# Band gap of InS (single layer) as a function of strain along the line at right angles to a shortest lattice vector under uniaxial stress

The question addressed is at which strain along the line at right angles to a shortest lattice vector under uniaxial stress the band gap of InS (single layer) comes to 1.58 eV, within 0.01 eV. It is answered with PBEsol+D3(BJ) calculations in GPAW 26.7.0. Before these calculations, the structures were relaxed with PBE. Runs are possible only at the following settings: -1.6, -0.8, 0, +0.8 and +1.6 %.

The first run, at -1.6 %, gives 1.73 eV.

The first run was made at one end of the available settings, and its value was too high. Only settings on one side remain, so -0.8 % was run next. It gave 1.69 eV.

From a straight line through the two most recent results, the target is expected near +1.40 %. At +1.6 %, the closest available setting, 1.53 eV is obtained.

A linear estimate from the last two runs places the target at about +0.85 %. The run is made at +0.8 %, the nearest available setting, and gives 1.58 eV.

The target of 1.58 eV is thereby met within the tolerance. No further runs are needed.